Which share of Te replaced by S gives MgTe (wurtzite) a maximum zone-centre vibration frequency of 329.38 cm⁻¹, allowing 4.00 cm⁻¹? The answer comes from calculations with PBEsol, run in VASP. Runs can only be done at 0, 25, 50, 75 and 100 %. Nothing in between is available.

The search begins at 75 %, with a result of 342.81 cm⁻¹. This is too high, and a single run does not show which way to go. A second run at 100 % gives 348.40 cm⁻¹. The linear estimate from the last two runs puts the target near 15 %. We run at 25 %, the closest setting, and obtain 308.84 cm⁻¹. The results at 25 % and 75 % enclose the target. At 50 %, between them, the calculation gives 328.81 cm⁻¹. The target of 329.38 cm⁻¹ is met within the tolerance, and the search finishes after four runs.